Locating a target density for Li2Te (antifluorite) by scanning the pressure

This work finds, by PBEsol calculations with ABINIT, the pressure for which the density of Li2Te (antifluorite) equals 3.681 g/cm³ to within 0.020 g/cm³. The accessible settings are limited to 0, 1.5, 3 and 4.5 GPa.

A first calculation at 4.5 GPa returns 3.976 g/cm³. Physical reasoning sets the next step: pressure raises the density. As the value is too high, the search continues at 1.5 GPa and obtains 3.675 g/cm³. This value is within the tolerance, and the search stops here after two runs.